**Matching a target electronic permittivity within a set of crystals that contain strontium**

Here we search for an electronic permittivity of 4.08, within 0.08, among 9 crystals that contain strontium. Candidates are calculated one at a time with AM05 in VASP 6.6.1. All calculations start from structures relaxed beforehand with r2SCAN. From earlier calculations we already know the band gap of every candidate. Here they are:

```
candidate           band gap (eV)
SrSnO3 (Imma)               1.907
SrO2 (Cmcm)                 2.587
Sr2Li2SeSF2 (P4mm)          3.280
SrO (rock salt)             3.232
Ba3SrO4 (Pm-3m)             2.130
BaSrO2 (P4/mmm)             2.198
BaSr3O4 (Pm-3m)             2.455
SrCaTi2O6 (I-42m)           2.133
Sr2Cu2SeSF2 (P4mm)          1.393
```

Among crystals that contain strontium, earlier results show the electronic permittivity mostly falling as the band gap rises: a larger band gap usually means a lower electronic permittivity. This guides the search. Starting with BaSr3O4, we get an electronic permittivity of 3.94. The value is too low, so we choose BaSrO2, which has a smaller band gap of 2.198 eV. The calculation gives 4.04. At 4.04, the result for BaSrO2 meets the target of 4.08. In total, two runs were made.